We look for the share of I replaced by Cl at which Cs2TeI6 (Fm-3m) has a volume per atom of 35.082 Å³, within 0.700 Å³, using PET-MAD-S 1.6 in UPET. Runs are possible only at the following settings: 0, 33.3, 50, 83.3 and 100 %.

At 0 %, the first result is 46.202 Å³. An extreme setting was used first, and the result was too high. The remaining candidates all lie on one side of it. Next is 33.3 %, with a result of 42.124 Å³.

From the last two runs, a linear estimate places the target at about 91 %. At 83.3 %, the nearest available setting, we obtain 35.432 Å³. This meets the target of 35.082 Å³ within the tolerance, so no further runs are needed. In total the search took three runs.